We have 11 crystals that contain germanium and want one with a density of 4.25 g/cm³, give or take 0.10 g/cm³. The density is calculated with PBE, using VASP, for one crystal at a time.

We do know one thing in advance: the mean atomic mass of each candidate, listed below.

| candidate | structure | mean atomic mass (u) |
|---|---|---|
| ZrHfTi2Si2Ge2 | Pm | 70.9 |
| SiGe9 | R3m | 68.2 |
| Sc2GeSnO7 | Cm | 35.7 |
| Hf2SiGe3N8 | Pm | 51.1 |
| Ti3MoSi3Ge | Pm | 49.6 |
| Hf3TiSi2Ge2 | Fmmm | 98.1 |
| Ge3Sn3Pb4 | Imm2 | 140.3 |
| LaTiAlGeO6 | F-43m | 38.2 |
| Si6GeSn5 | P3m1 | 69.6 |
| HfGeO4 | Cmmm | 52.5 |
| Si7GeC8 | R3m | 22.8 |

Among crystals that contain germanium, a higher mean atomic mass has mostly gone with a higher density in earlier results. This tells us where to look first.

For Ti3MoSi3Ge, our first candidate, the calculation gives 5.47 g/cm³. Since we are above the target, we move to a lower mean atomic mass. The candidate is Si7GeC8 (22.8 u), and it gives 3.54 g/cm³. Fitting a straight line through the last two points, we aim for a mean atomic mass of about 32.7 u. That leads us to Sc2GeSnO7 (35.7 u), which gives 4.30 g/cm³. So this crystal fits the target within the tolerance, and we stop here.